The question here is at which biaxial strain in the (110) plane the density of states near the Fermi level of Ti (fcc) reaches 1.797 states/eV per atom, within 0.007 states/eV per atom. We'll answer it with PBE calculations in GPAW 26.7.0. The runs are limited to -3, -1.5, 0, +1.5 and +3 %, with nothing in between.

At 0 %, the result is 1.720 states/eV per atom.
That's too low, and from one run we can't tell which way to go, so we try +3 %. It gives 1.797 states/eV per atom.
That lands inside the tolerance around the target of 1.797 states/eV per atom, so we stop.